**Films that contain sulfur: looking for a suitable ionisation energy**

The question was which of 9 films that contain sulfur has an ionisation energy of 5.0 eV, to within 0.1 eV. I calculated the ionisation energy for one candidate at a time with rev-vdW-DF2 in CP2K.

Here are the mean nearest-neighbour distances of the candidates, as known from previous calculations:

| candidate | crystal structure | film | mean nearest-neighbour distance (Å) |
|---|---|---|---|
| Ru2Te3S(010) | – | 13 Å, S at the surface | 2.5549 |
| Al2CS(11-20) | R-3m | 9.6 Å | 2.1173 |
| CdZnS2(11-20) | P3m1 | 5.9 Å | 2.3614 |
| CdHgS2(11-20) | P3m1 | 4.1 Å | 2.4878 |
| Sn2SeS(001) | – | 12 Å, S at the surface | 2.6987 |
| PbSnS2(001) | – | 12 Å, Sn at the surface | 2.7099 |
| Pb2SeS(11-20) | R-3m | 8.6 Å | 2.8127 |
| SrAlGaS4(100) | P4/nbm | 11.0 Å | 2.3929 |
| PbS(001) | – | 12 Å, Pb at the surface | 2.8041 |

Past results for films that contain sulfur show the mean nearest-neighbour distance and ionisation energy moving in opposite directions for the most part, with a larger mean nearest-neighbour distance generally meaning a lower ionisation energy. That shaped the order of the search.

First up was CdHgS2(11-20), at 6.1 eV. Too high, so I moved to a crystal with a larger mean nearest-neighbour distance, namely PbS(001) (2.8041 Å), which gave 4.3 eV. Drawing a straight line through the two latest results gives about 2.6811 Å for the mean nearest-neighbour distance. Sn2SeS(001), at 2.6987 Å, is the nearest of the remaining crystals, and its result was 4.3 eV. Being below the target, this pointed towards a smaller mean nearest-neighbour distance, so I took Ru2Te3S(010) next, with a mean nearest-neighbour distance of 2.5549 Å, and got 5.2 eV. I've come to the end of the search without finding a match. Going by the results so far and the rule we've been searching by, the crystal we want should have a mean nearest-neighbour distance between 2.5549 Å and 2.6987 Å, but none of the candidates I haven't yet tried falls in that range. Over four runs in all, the nearest I got was Ru2Te3S(010), at 5.2 eV.